For Ge11Sn5 (Pm), which share of Sn replaced by Si brings the lattice parameter b to 4.004 Å, within 0.010 Å? We calculate it with r2SCAN+rVV10, using VASP. Only 0, 40, 60, 80 and 100 % are possible settings for a run here.

The first calculation is at 60 %, and it gives 4.046 Å. This is above the target, and one run is not enough to know which way to move. At 80 % the result is 3.998 Å. The result matches 4.004 Å within the tolerance, which ends the search after two runs.